Searching crystals of two elements for a target minimum direct gap

Target: a minimum direct gap of 3.2 eV, within 0.2 eV. Candidates: 13 crystals of two elements. Method: G0W0@r2SCAN in VASP, one candidate per run. The crystal structures were relaxed beforehand with HSE06+D3. Each candidate's mean atomic mass is known in advance and listed below.

```
candidate  structure  mean atomic mass (u)
HgS           P3_221                116.33
MgCl2           R-3m                 31.74
GeCl3            R-3                 44.75
SiI3             R-3                102.20
GaSe             R3m                 74.35
GeI3             R-3                113.33
HgCl2           Pnma                 90.50
HgF           I4/mmm                109.79
CO2           rutile                 14.67
H3C5          P2_1/c                  7.88
AuCl3         P2_1/c                 75.83
CS2           rutile                 25.38
Bi2Te3           R3m                160.15
```

Within crystals of two elements, earlier results indicate that the minimum direct gap is mostly smaller where the mean atomic mass is higher. This guides which candidate comes next.

First calculated is HgS: 2.8 eV. Below the target. Next is HgF, whose mean atomic mass is lower at 109.79 u, giving 4.3 eV. A higher mean atomic mass should lower the result, so GeI3 (113.33 u) follows and gives 4.1 eV. After three runs, the search stops without a result. The results and the search rule place the wanted mean atomic mass between 113.33 u and 116.33 u. None of the untried candidates lies in this interval. The nearest value came from HgS: 2.8 eV.